Which of 15 crystals that contain zinc has an isotopically pure lattice thermal conductivity at 300 K of 39.84 W/(m K), within 1.00 W/(m K)? The isotopically pure lattice thermal conductivity at 300 K is calculated with PET-OMat-S in UPET, one candidate at a time. Known mean atomic masses of the candidates:

| candidate | structure | mean atomic mass (u) |
|---|---|---|
| MgZnCd2Te4 | Amm2 | 103.11 |
| ZnS | P6_3mc | 48.72 |
| ZnS | wurtzite | 48.72 |
| Cu2ZnSnS4 | P-42c | 54.93 |
| Zn2HgTe3 | I-4m2 | 119.02 |
| CdZnS2 | P6_3mc | 60.48 |
| ZnCd5Se6 | P3m1 | 91.77 |
| SrZn2As2 | P-3m1 | 73.64 |
| MgZn2SeS2 | P3m1 | 49.69 |
| Mg3ZnO4 | P-43m | 25.29 |
| Zn3HgS4 | P-43m | 65.62 |
| Zn2Cd2Te3Se | P3m1 | 102.17 |
| ZnHg3S4 | P-43m | 99.42 |
| Zn3Te2S | P3m1 | 80.57 |
| MgZnCd2O4 | Amm2 | 47.31 |

Earlier results show a pattern for crystals that contain zinc. Those with a higher mean atomic mass mostly have a lower isotopically pure lattice thermal conductivity at 300 K, which guides the next pick.

Calculated first, Zn3HgS4 has an isotopically pure lattice thermal conductivity at 300 K of 4.85 W/(m K). To bring the value up, Mg3ZnO4 follows, whose mean atomic mass of 25.29 u is lower. Result: 39.96 W/(m K). This is the crystal the search was for, and no further candidate is checked.